In this exercise, the biaxial strain in the (001) plane is varied until the minimum direct gap of Al4Bi2O9 (Pbam) equals 2.72 eV within 0.01 eV. The values are calculated with PBEsol using GPAW. Runs may be carried out at -2, -1, 0, +1 and +2 %, and at no other settings.

Starting at −2 %, we obtain 2.55 eV.

The first run was placed at one end of the range of settings, and its result came out too low. Only settings on one side are left to try, so the search moves to 0 %, which gives 2.66 eV.

Drawing a straight line through the two most recent points, we expect the target at roughly +1.1 %. The closest setting we can use is +1 %. It gives 2.72 eV.

The result is within the tolerance, so the target of 2.72 eV is met and no further runs are needed.

The table that follows records each of the preceding runs, listed in the order in which they were carried out.

| strain (%) | minimum direct gap (eV) |
|---|---|
| −2 | 2.55 |
| 0 | 2.66 |
| 1 | 2.72 |